Which of 10 crystals that contain carbon has a net spin moment per atom of 0.337 μB, within 0.030 μB? I calculate the net spin moment per atom with PBEsol in Quantum ESPRESSO, one candidate at a time. From earlier calculations I already have the density of states near the Fermi level for every candidate:

```
candidate,structure,DOS within 0.2 eV of the Fermi level (states/eV per atom)
Mn3In2Ru3C2,P4mm,0.608
FeCO3,R-3c,0.924
TaCrC2,R-3m,0.550
Ta2CrC3,Immm,0.335
Zn4Fe4CO,Pmmm,0.743
Ta4CrC5,R-3m,0.340
BaCoCO2,P4/mmm,0.699
ZrCr3CN3,P3m1,0.695
Nb2CrCN2,Immm,0.488
Mn6ZnInC2,P4/mmm,1.015
```

In earlier results for crystals that contain carbon, the net spin moment per atom was mostly larger when the density of states near the Fermi level was higher. This guides the search. My first run is for Mn6ZnInC2, and the result is 1.022 μB. That is too high, so I take a crystal with a lower density of states near the Fermi level next: Mn3In2Ru3C2, whose density of states near the Fermi level is 0.608 states/eV per atom. It gives 0.714 μB. Too high, so I move to a lower density of states near the Fermi level and pick Ta4CrC5 (0.340 states/eV per atom). The result is 0.177 μB. From the last two results, a linear estimate puts the target at a density of states near the Fermi level of about 0.420 states/eV per atom. Among the remaining crystals, Nb2CrCN2 is closest with 0.488 states/eV per atom. It gives 0.332 μB. Nb2CrCN2 meets the target with 0.332 μB, after four runs.